At which biaxial strain in the (001) plane does Sc2SiGeO7 (Cm) have a minimum direct gap of 4.58 eV? A deviation of up to 0.01 eV is accepted. The search uses PBE calculations run in VASP. Structures were not relaxed in this step. They had been relaxed beforehand with PBEsol. The set of accessible settings is limited to -1.6, -0.8, 0, +0.8 and +1.6 %.

The first setting is -1.6 %. It yields 4.76 eV.

Step one took the extreme setting. The value came out too high. This leaves settings on a single side. 0 % is chosen next. The result is 4.67 eV.

Drawing a straight line through the last two runs puts the target at about +1.60 %. The run is made at +1.6 %, as close as possible. It gives 4.58 eV.

The tolerance is met. The search concludes with three runs in total.